## Finding the share of Ba replaced by La that gives BaS (rock salt) the wanted lattice parameter a

Using VASP 6.6.1 with r2SCAN, I searched for the share of Ba replaced by La at which the lattice parameter a of BaS (rock salt) comes to 6.34 Å, within 0.01 Å. Calculations were possible at 0, 6.25, 12.5 and 25 %, and at no other settings.

Run 1 at 0 % comes out at 6.42 Å. First run: an extreme setting, and the value is too high. There is nothing further out in that direction, so the search moves the other way. 12.5 % gives 6.34 Å. Close enough to the target of 6.34 Å. Done after two runs.